The aim is to find the biaxial strain in the (0001) plane at which the maximum zone-centre phonon frequency without LO shift of Si (R-3) reaches 458.7 cm⁻¹, to within 2.0 cm⁻¹. The maximum zone-centre phonon frequency without LO shift is calculated with PBE in Quantum ESPRESSO. Calculations are available only at the following settings: -2, -1, 0, +1 and +2 %.

The search begins at 0 %, which gives 469.7 cm⁻¹.

Too high so far. To find out which way to move, a second run is made at −1 %, and it yields 482.0 cm⁻¹.

The last two runs, joined by a straight line, point to about +0.9 %. The nearest setting that can be used is +1 %, giving 457.8 cm⁻¹.

As this falls within the tolerance, the search is complete.

For reference, the runs described above are tabulated here in the order in which they were performed.

```
strain (%)  max. phonon at Γ, no LO shift (cm⁻¹)
0                                          469.7
−1                                         482.0
1                                          457.8
```